### Target mean nearest-neighbour distance for Zr3Hf3TiN7 (I4mm): search over the biaxial strain in the (100) plane

We search for the biaxial strain in the (100) plane that brings the mean nearest-neighbour distance of Zr3Hf3TiN7 (I4mm) to 2.2059 Å ± 0.0040 Å. All runs use PBE in VASP. Calculations can be done at -3.6, -2.4, -1.2 and 0 % only.

First run: 0 %, giving 2.2271 Å. The current result is too high. It is known that stretching a crystal usually moves its atoms apart. This points to -2.4 %, which gives 2.1806 Å. A linear estimate from the last two runs puts the target near -1.1 %. We run at -1.2 %, the closest setting, and get 2.2049 Å. That is close enough to 2.2059 Å. No further runs are needed.